The task is to find the share of Si replaced by Ge at which the density of WSi2 (I4/mmm) reaches 10.23 g/cm³, within 0.10 g/cm³. This is determined by calculations with r2SCAN+SOC in the unnamed code. Permitted settings for the runs: 0, 12.5, 62.5, 87.5 and 100 %.

Run 1 at 62.5 % gives 11.34 g/cm³. As the value is too high and one run gives no direction, a second calculation is performed at 12.5 %, with the result 10.21 g/cm³. The result is within the tolerance, so no further runs are needed. Total: two runs. Interpolated between the calculated settings, the point at which the value equals 10.23 g/cm³ lies at about 13.4 %.